**Identifying a crystal with a specified mean nearest-neighbour distance among crystals that contain copper**

The mean nearest-neighbour distance of 10 crystals that contain copper is calculated one candidate after another with r2SCAN in VASP 6.6.1, until one is within 0.020 Å of 2.493 Å.

The following table gives the known mean atomic mass of every candidate.

| candidate | structure | mean atomic mass (u) |
|---|---|---|
| Al2Ni5Cu | I4/mmm | 51.37 |
| In6Ni2CuAg3Au3 | R3 | 118.96 |
| CuTe | P6_3/mmc | 95.57 |
| ZrCuSiP | P4/nmm | 53.46 |
| Na4CuO3 | Cc | 25.44 |
| Al12CuAgIr2 | P3m1 | 54.98 |
| ZnCu | Fd-3m | 64.46 |
| CaCuO2 | P4/mmm | 33.91 |
| Al4Cu4TeSe3S4 | P1 | 53.43 |
| Cu7AgO4 | C2/m | 51.39 |

Earlier results for crystals that contain copper show that those with a higher mean atomic mass mostly have a larger mean nearest-neighbour distance. This was used to guide the choice.

The first calculation is for Al12CuAgIr2 and gives 2.532 Å.

Since the value is too high, the next candidate should have a lower mean atomic mass. Al2Ni5Cu (51.37 u) is chosen and gives 2.487 Å.

With this result the search is complete: this crystal is the one required.